The question is which biaxial strain in the (0001) plane brings the volume per atom of Cd2AsCl (P3m1) to 30.999 Å³ within 0.050 Å³. It is answered by runs with PBE in VASP. The available settings are limited to -1, 0, +1 and +2 %.

The first run, at +2 %, gives 31.629 Å³.

So far the value is too high. It is known that stretching a crystal usually gives it more volume. This points to +1 % as the next setting. The result is 31.342 Å³.

The linear estimate from the last two runs is about −0.2 %. The next run uses the nearest available setting, 0 %, and gives 31.020 Å³.

This is within the tolerance. The search ends.